The density of AlBN2 (P3m1) as the biaxial strain in the (0001) plane is varied

Using Quantum ESPRESSO 7.5 and PBEsol, we look for the biaxial strain in the (0001) plane at which the calculated density of AlBN2 (P3m1) equals 3.36 g/cm³, allowing a deviation of 0.01 g/cm³. For this task, the runs have been set up at -2.4, -1.6, -0.8 and 0 % and at no other settings.

The first calculation, at 0 %, yields 3.32 g/cm³.

Our current result is too low, and we know that stretching a crystal usually lowers its density. This tells us which side of the range to search, and the next run, with -0.8 %, gives 3.37 g/cm³.

This result is within the tolerance, which completes the search.